Among 15 crystals that contain magnesium, the aim is to find one whose density is 9.86 g/cm³, within 0.20 g/cm³. Each candidate is calculated in turn with PBEsol using GPAW. The mean atomic mass of each candidate is already known and is listed below:

```
candidate   structure  mean atomic mass (u)
MgBi2O6       P-42_1m                 59.81
MgRh        CsCl type                 63.61
MgGeAsP           R3m                 50.71
Mg2C3            Pnnm                 16.93
MgZn4CdO6          R3                 41.19
MgZnAsI          P3m1                 72.88
Mg2Zn2SeS3       Amm2                 44.32
CaMg2BiN       P4/mmm                 62.34
CaMgCl4        P4/mmm                 34.36
MgSc2GeO6      P4/mmm                 28.28
MgGeO3           Cmcm                 28.99
Mg2PbSe3        P-3m1                 82.12
MgAgAuSn        F-43m                111.96
MgPb7S8          P2/m                108.20
MgTe2            R-3m                 93.17
```

Among crystals that contain magnesium, a higher mean atomic mass has mostly gone with a higher density in earlier results, and the search uses this as a guide.

The calculation for Mg2Zn2SeS3, the first candidate, gives 3.40 g/cm³.

That is too low, so a crystal with a higher mean atomic mass comes next: MgAgAuSn, whose mean atomic mass is 111.96 u. It gives 9.80 g/cm³.

With this result the target is met, and the search among the crystals is complete.